The target is a volume per atom of 11.113 Å³ for GaAlN2 (P3m1), within 0.008 Å³. To find the strain along [0001] under uniaxial stress that gives it, runs with PBE in Quantum ESPRESSO were made. For this search, the permitted settings are -2.25, -1.5, -0.75 and 0 % and no others.

The search begins at 0 %, which gives 11.219 Å³.

So far the value is too high. Since stretching a crystal usually gives it more volume, the next setting lies on the side that corrects this, and −1.5 % gives 11.116 Å³.

Since the result falls within the tolerance of the target, the search ends.